Among 12 crystals that contain vanadium, I search for a volume per atom of 21.80 Å³ within 0.30 Å³, using PBE+D3(BJ) in VASP for one candidate after another. For all candidates, the mean atomic mass is known in advance:

```json
[
  {"candidate": "TiV3Se4S4 (P-6m2)", "mean atomic mass (u)": 53.7},
  {"candidate": "VW3Te2Se6 (Pmm2)", "mean atomic mass (u)": 111.0},
  {"candidate": "VMoTe2Se2 (P3m1)", "mean atomic mass (u)": 93.3},
  {"candidate": "VSnS4 (C2/m)", "mean atomic mass (u)": 49.6},
  {"candidate": "VW3Te2Se6 (P3m1)", "mean atomic mass (u)": 111.0},
  {"candidate": "VMn2SbTe5 (P3m1)", "mean atomic mass (u)": 102.3},
  {"candidate": "ZrHfTaVTe8 (P2/m)", "mean atomic mass (u)": 126.9},
  {"candidate": "ZrHfV2S8 (C2/m)", "mean atomic mass (u)": 52.3},
  {"candidate": "VSbTe2Se2 (P2/m)", "mean atomic mass (u)": 97.6},
  {"candidate": "V2O5 (P-1)", "mean atomic mass (u)": 26.0},
  {"candidate": "VSn3Se4S4 (P-3m1)", "mean atomic mass (u)": 70.9},
  {"candidate": "VSn2Se3S3 (P3m1)", "mean atomic mass (u)": 69.1}
]
```

Earlier results for crystals that contain vanadium show that those with a higher mean atomic mass mostly have a larger volume per atom. I used this to choose among the candidates.

1. My first calculation is for VSbTe2Se2 and gives 25.40 Å³.
2. That is too high, so I take a crystal with a lower mean atomic mass next: VSn2Se3S3, with 69.1 u. It gives 21.99 Å³.

This crystal meets the target of 21.80 Å³, which ends the search.